### On the strain along [100] under uniaxial stress required for a prescribed transverse strain of SrZn2N2 (P2/m)

The aim is to identify the strain along [100] under uniaxial stress for which SrZn2N2 (P2/m) exhibits a transverse strain of -0.270 % within 0.050 %. The calculations employ PBEsol as implemented in GPAW 26.7.0. Runs could be performed exclusively at -1.6, -0.8, +0.8 and +1.6 %, and no intermediate settings were considered.

At -1.6 %, the first result is 0.476 %. The current value is too high. As a crystal that is stretched in one direction usually shrinks across it, the appropriate next setting is +0.8 %, for which the calculation returned -0.253 %. This value lies within the tolerance, and the search therefore ends after two runs.